### Adjusting the density of TaW3SeS7 (P3m1) by varying the biaxial strain in the (0001) plane

The task is to find the biaxial strain in the (0001) plane at which TaW3SeS7 (P3m1) has a density of 8.4 g/cm³, allowing a deviation of 0.1 g/cm³. To do so, we perform calculations with PBE+D3(BJ) in VASP 6.6.1. The calculations can be carried out only at the following settings: -3, -1.5, 0, +1.5 and +3 %.

To begin with, we try 0 %, and the result is 7.9 g/cm³. The current value is too low. From physics we expect the following: stretching a crystal usually lowers its density. Following this, we continue with -1.5 % and obtain 8.2 g/cm³.

A linear estimate from the last two runs places the target near -2.5 %. The closest setting we can use is -3 %, and there the result is 8.4 g/cm³. The result meets the target of 8.4 g/cm³ within the tolerance, and no further runs are needed.

Each run mentioned in this section appears in the table below, in chronological order.

```
strain (%),density (g/cm³)
0,7.9
-1.5,8.2
-3,8.4
```